**Finding the biaxial strain in the (010) plane that gives La2AlSi (Amm2) a chosen mean nearest-neighbour distance**

At which biaxial strain in the (010) plane does the mean nearest-neighbour distance of La2AlSi (Amm2) come to 2.8120 Å, within 0.0030 Å? Calculations with PBEsol in VASP answer this. Runs are available only at the following settings: -4.5, -3, -1.5 and 0 %.

The search starts at 0 %, which gives 2.8565 Å.

So far the result is too high. It is known that stretching a crystal usually moves its atoms apart, which points the search toward -3 %. That run gives 2.8132 Å.

This is close enough to 2.8120 Å, so no further runs are needed.